We seek, among 9 crystals that contain nitrogen, a crystal with a minimum direct gap of 1.07 eV to within 0.10 eV. Each candidate is calculated in turn with rSCAN, using GPAW 26.7.0. It should be said that the structures were not relaxed in these calculations but had been relaxed beforehand with PBE. For guidance we have the mean atomic mass of each candidate, which is known in advance and given in the following table.

| candidate | structure | mean atomic mass (u) |
|---|---|---|
| Sc2AlN3 | P-3m1 | 26.5 |
| ScN | rock salt | 29.5 |
| YGa6InN8 | P-42m | 45.9 |
| ScAlN2 | P3m1 | 25.0 |
| GaN | wurtzite | 41.9 |
| AlGaBN3 | P3m1 | 24.9 |
| GaInN2 | P3m1 | 53.1 |
| AlGaIn2N4 | Cm | 47.8 |
| Sc2InN3 | I4/mmm | 41.1 |

Earlier results for crystals that contain nitrogen show that those with a higher mean atomic mass mostly have a smaller minimum direct gap. This guides the choice among the candidates.

We begin with ScN, for which the calculation gives 1.32 eV.

The value is above the target, and the next candidate is therefore Sc2InN3, whose mean atomic mass of 41.1 u is higher. Its result is 0.98 eV.

This is the crystal that was sought, and the search ends here.